This problem asks for the pressure that brings the minimum direct gap of CdTe (zinc blende) to 0.75 eV, within 0.01 eV. Each run is a PBEsol calculation in Quantum ESPRESSO 7.5. A run may be performed at each of the settings 0, 1, 2, 3 and 4 GPa, but at no other setting.

The search begins at 1 GPa, where the result is 0.69 eV. As the value falls short of the target and one point gives no direction, a second calculation is carried out at 0 GPa. It yields 0.62 eV. A linear estimate from the last two results places the target at about 1.9 GPa. The closest setting available, 2 GPa, gives 0.75 eV. The target is thus met within the tolerance, and the search concludes after three runs.